Which of 10 crystals that contain indium has an effective hole mass of 2.7 mₑ, within 0.1 mₑ? The effective hole mass is calculated with LDA in Quantum ESPRESSO, one candidate at a time. The table below gives the band gap of every candidate, taken from earlier calculations.

| candidate | band gap (eV) |
|---|---|
| Sc2AlIn3N6 (C2/m) | 2.212 |
| Ga2In3As2P3 (Imm2) | 0.347 |
| AlInO3 (R3c) | 2.628 |
| GaIn2AsP2 (Imm2) | 0.484 |
| AlGaIn6N8 (P3m1) | 0.411 |
| YInN2 (R-3m) | 1.895 |
| GaInN2 (R-3m) | 0.528 |
| GaInCdTe4 (I-4) | 0.850 |
| Al3In3As5P (P3m1) | 0.468 |
| Al2GaInP4 (Pm) | 1.196 |

Among crystals that contain indium, a larger band gap mostly goes with a larger effective hole mass, according to earlier results. The search uses this as a guide. The first calculation, for GaInCdTe4, gives 0.2 mₑ. The value lies below the target, so the next candidate needs a larger band gap. Sc2AlIn3N6, with 2.212 eV, gives 0.5 mₑ. Since the value is too low, AlInO3 is chosen next for its larger band gap, 2.628 eV. It gives 2.6 mₑ. The result meets the target value 2.7 mₑ. This crystal is the one sought, found after three runs.